### Determination of the biaxial strain in the (110) plane that sets the density of InAs (zinc blende)

The aim is to find the biaxial strain in the (110) plane at which InAs (zinc blende) has a density of 5.57 g/cm³, within 0.01 g/cm³. The density is calculated with revTPSS in VASP 6.6.1. Runs are possible only at the following settings: -1.5, -1, -0.5 and 0 %.

A first calculation at 0 % gives 5.50 g/cm³. With the result too low, the search turns to the side indicated by physics: stretching a crystal usually lowers its density. Accordingly, -0.5 % is run next and returns 5.53 g/cm³. A straight line through the two latest results gives about -1.17 %. The nearest setting that can be used is -1 %. It gives 5.57 g/cm³. This meets the target of 5.57 g/cm³ within the tolerance, and the search is complete after three runs.